# Finding the share of In replaced by Ga that gives In2SeS (P-6m2) a target volume per atom

We want to find the share of In replaced by Ga at which In2SeS (P-6m2) has a volume per atom of 22.91 Å³, give or take 0.20 Å³. The runs use PET-OMat-S+D3(BJ) in UPET. Only the following settings are available for runs: 0, 25, 50, 75 and 100 %.

We start at 0 % and get 27.86 Å³. With the first run at the end of the range already too high, every remaining candidate lies on one side. The workflow picks 25 % and obtains 26.64 Å³.

We keep going the same way, now to 75 %, since the last step did not reach the target. The result is 24.18 Å³. We are getting closer but are not there yet, so we continue to 100 % and obtain 23.04 Å³. Since the value is within the tolerance, the workflow stops at this point.

The runs described above are collected below in the order they were made.

\begin{tabular}{lr}
\hline
share replaced (\%) & volume per atom (Å³) \\
\hline
0 & 27.86 \\
25 & 26.64 \\
75 & 24.18 \\
100 & 23.04 \\
\hline
\end{tabular}